Which of 12 films with (010) faces that contain carbon has a work function of 4.214 eV, within 0.070 eV? The work function is calculated for one candidate at a time with PBE in Quantum ESPRESSO 7.5.

For each candidate, the mean nearest-neighbour distance from earlier calculations is given in the table below.

\begin{tabular}{lrrr}
\hline
candidate & crystal structure & film & mean nearest-neighbour distance (Å) \\
\hline
Mo2C(010) & Pbcn & 9.1 Å & 2.0786 \\
ZrCS(010) & C2/m & 5.4 Å & 1.9429 \\
Ta2NbC3(010) & Immm & 4.5 Å & 2.1476 \\
V2C(010) & Pbcn & 5.7 Å & 1.9557 \\
Ta2NbCN2(010) & Amm2 & 4.6 Å & 2.0070 \\
Si2GeC5(010) & Cm & 4.5 Å & 1.6511 \\
Zr2HfCN2(010) & Imm2 & 4.6 Å & 2.2152 \\
Zr3Ti2VC6(010) & C2/m & 4.8 Å & 2.1521 \\
Zr3CN2(010) & Immm & 9.3 Å & 2.2177 \\
TaNb2C3(010) & Immm & 6.7 Å & 2.1665 \\
TaNbCN(010) & Cm & 9.0 Å & 2.1483 \\
ZrTa2C3(010) & Pmmn & 4.6 Å & 2.1849 \\
\hline
\end{tabular}

Earlier results for films with (010) faces that contain carbon show a tendency for the work function to be smaller when the mean nearest-neighbour distance is larger. This is used to guide the selection. For Ta2NbCN2(010), the first candidate, the work function comes out as 4.379 eV. The result lies above the target. Moving to a larger mean nearest-neighbour distance, we calculate Mo2C(010) (mean nearest-neighbour distance 2.0786 Å) and find 4.173 eV. The result for Mo2C(010), 4.173 eV, is within the tolerance, which completes the search after two runs.